# Target electron affinity of SiGe (zinc blende) and the corresponding thickness of a hydrogen-capped film with (110) faces

For SiGe (zinc blende), the thickness of a hydrogen-capped film with (110) faces that brings the electron affinity to 3.257 eV within 0.030 eV was sought through calculations with vdW-DF-cx in SIESTA 5.4.2. Results can be obtained at 3.9, 5.9, 7.9 and 9.8 Å, and at no other settings.

The first run, at 3.9 Å, gave 2.740 eV.

Since the first run, at the outermost setting, gave too low a value, only one direction was left open. Accordingly, 7.9 Å was examined next, and 3.276 eV was obtained. This result is within the tolerance, so the search was concluded.